This study addressed the pressure required for a volume per atom of 17.687 Å³ in Au (fcc), within 0.030 Å³. The volume per atom was calculated with PBE using CP2K. Only the settings 0, 1.5, 3, 4.5 and 6 GPa were available for the calculations.

The starting point was 0 GPa, with a result of 17.854 Å³. Because pressure lowers the volume per atom and the last result was too high, the search proceeded to 3 GPa. This run gave 17.518 Å³. A linear estimate based on the last two runs gave about 1.5 GPa, and the next calculation was made at the nearest setting, 1.5 GPa. It gave 17.683 Å³. This met the target of 17.687 Å³ within the tolerance, completing the search after three runs.